The task is to find, among 10 indium-doped crystals, a crystal with a change in volume per atom of 0.864 % within 0.200 %. We calculate one candidate after another with PBEsol, using VASP.

Earlier calculations supply the distance to the site's neighbours for all candidates, and I list them here.

```
candidate   crystal structure                      defect  mean distance to neighbours (Å)
MoN                    P6_3mc  In-doped, cell of 32 atoms                           2.2753
AlGa3O6                    R3  In-doped, cell of 40 atoms                           2.1268
ZrTiO4                  I-4m2  In-doped, cell of 30 atoms                           2.1362
NaSn5                 P-42_1m  In-doped, cell of 24 atoms                           3.5159
PtSn                NiAs type  In-doped, cell of 32 atoms                           2.7676
Co2NiS4                spinel  In-doped, cell of 28 atoms                           2.4120
SrAuSi3                  I4mm  In-doped, cell of 25 atoms                           2.6713
Ag2SnPbSe4                I-4  In-doped, cell of 32 atoms                           2.6064
BeAu                    P2_13  In-doped, cell of 32 atoms                           2.6956
BeTeO4                    I-4  In-doped, cell of 30 atoms                           2.0549
```

For indium-doped crystals, earlier results link a larger distance to the site's neighbours to a smaller change in volume per atom in most cases, and this guides the choice. The first candidate is In-doped SrAuSi3, and its change in volume per atom is 2.398 %. With the result above the target, we turn to a larger distance to the site's neighbours. The candidate In-doped BeAu has a distance to the site's neighbours of 2.6956 Å and gives 1.186 %. Since the last value is too high, the next candidate is In-doped PtSn, with a larger distance to the site's neighbours of 2.7676 Å. We obtain 0.003 %. The search toward the target of 0.864 % ends without a match. Based on the results and the rule I follow, the distance to the site's neighbours should lie between 2.6956 Å and 2.7676 Å, but none of the candidates I have not yet tried falls there. The closest value belongs to In-doped BeAu: 1.186 %.